### Picking one of the sheets that contain germanium by its energy above the bulk

We have 10 sheets that contain germanium. We want one with an energy above the bulk of 0.729 J/m², give or take 0.010 J/m². Each candidate is calculated in turn, using MACE-MPA-0+D3(BJ) in MACE.

Before we start, here is the mean nearest-neighbour distance of each candidate, taken from earlier calculations.

```
candidate           form  mean nearest-neighbour distance (Å)
InGeTe3     single layer                               2.6359
Ge3Sb2O9    single layer                               1.7913
Y2GeI2      single layer                               2.9898
Ge3As2P     single layer                               2.4045
GeSnSe4         2 layers                               2.6054
GeSnS4          3 layers                               2.2687
GeSn3Se8        2 layers                               2.6604
CdGeI4          3 layers                               2.9949
SiGe5P6         2 layers                               2.3346
Zn2GeP2Cl2      2 layers                               2.3119
```

For sheets that contain germanium, past results show a trend. When the mean nearest-neighbour distance is larger, the energy above the bulk is mostly lower. We let this guide the search.

1. We start with GeSnSe4. The result is 0.404 J/m².
2. With the result below the target, the search moved to Ge3Sb2O9, whose mean nearest-neighbour distance is smaller at 1.7913 Å, and obtained 0.724 J/m².

That is our crystal. In total we made two runs.